Find the biaxial strain in the (111) plane at which GaP (zinc blende) has a density of 4.247 g/cm³, within 0.010 g/cm³. The runs use PET-OMAD-S in UPET. The available settings are limited to -1.5, 0, +1.5 and +3 %.

Start at +3 %: the result is 3.976 g/cm³. So far the result is too low, and stretching a crystal usually lowers its density. This points to 0 %, which gives 4.159 g/cm³. By a straight line through the last two runs, the target lies at about -1.4 %. Running -1.5 %, the closest available, yields 4.253 g/cm³. Close enough to 4.247 g/cm³, within the tolerance. Done.

All runs described above appear in the table below, in the sequence in which they were carried out.

```
strain (%),density (g/cm³)
3,3.976
0,4.159
-1.5,4.253
```